To find the biaxial strain in the (010) plane at which the density of TiWO5 (Pmn2_1) is 5.358 g/cm³, within 0.008 g/cm³, I ran a series of calculations with PET-OMat-S in UPET. The settings open to us are -1, -0.5, 0, +0.5 and +1 %, and no other values can be run.

My starting point was 0 %, and the result there was 5.447 g/cm³. Since the value was too high and stretching a crystal usually lowers its density, the sensible next step was +0.5 %. It gave 5.400 g/cm³.

A linear estimate from the last two runs gives roughly +0.95 %, and since +1 % is the nearest available setting, I ran that and obtained 5.353 g/cm³. Since this lies within the tolerance, the search was complete after three runs.